We sought the biaxial strain in the (001) plane at which the volume per atom of MnFe (P4/nmm) reaches 10.76 Å³, within 0.01 Å³, using PBEsol calculations in VASP. Runs can be carried out only at -1.5, 0, +0.75 and +1.5 %, with no intermediate settings.

A first calculation at 0 % gives a value of 10.70 Å³. With the current value too low, the choice of the next setting follows from the fact that stretching a crystal usually gives it more volume. Accordingly, +1.5 % is calculated next and yields 10.82 Å³. The linear estimate based on the last two runs is about +0.75 %, and the closest setting that can be used, +0.75 %, gives 10.76 Å³. This value is within the tolerance, so the search ends after three runs.